Choice of the thickness of a film with (11-20) faces for a wanted band gap in Be2CdHgS4 (P3m1)

The task is set for Be2CdHgS4 (P3m1). At which thickness of a film with (11-20) faces does its band gap come to 1.56 eV, within 0.04 eV? Calculations with PBEsol in the unnamed plane-wave code are used to answer this. The runs are limited to 3.7, 5.6, 7.5 and 9.3 Å.

At 3.7 Å, a first value of 2.40 eV is obtained. Too high a value was returned by the first run. That run had been made at an extreme setting. For this reason the remaining candidates all lie on one side, and 5.6 Å is taken next. The result is 2.05 eV. The last change helped, but not enough. So the search goes further, to 7.5 Å. There, 1.83 eV is found. Moving on in the same direction, 9.3 Å is tried. It gives 1.59 eV. The target of 1.56 eV is therefore reached within the tolerance. The search stops here.